The question here is the biaxial strain in the (100) plane at which AlB2N3 (I-4m2) attains a maximum zone-centre phonon frequency without LO shift of 1104 cm⁻¹, within 2 cm⁻¹, and it is answered by calculations with PBEsol in Quantum ESPRESSO 7.5. Runs could be performed at -1, -0.5, 0, +0.5 and +1 % and at no other settings.

At +0.5 %, the first run yields 1097 cm⁻¹.

Too low as it stands, the result leaves the direction open, so the next run is placed at 0 %. It gives 1105 cm⁻¹.

That result is within the tolerance, and no further runs were needed.

An interpolation between the runs puts exactly 1104 cm⁻¹ at about +0.062 %.